## The density of SnO (P4/nmm) as a function of strain along [110] under uniaxial stress

For SnO (P4/nmm), we seek the strain along [110] under uniaxial stress that brings the density to 6.446 g/cm³, allowing a deviation of 0.010 g/cm³. The values come from unnamed-code calculations with r2SCAN+D3(BJ). Calculations are available at -2.4, -1.2, 0, +1.2 and +2.4 % and at no other settings.

We begin at 0 %, where the calculation yields 6.489 g/cm³. It is known that stretching a crystal usually lowers its density. Given a value that is too high, the search turns to +1.2 %, where the result is 6.440 g/cm³. That is close enough to the target of 6.446 g/cm³, so no further run is needed.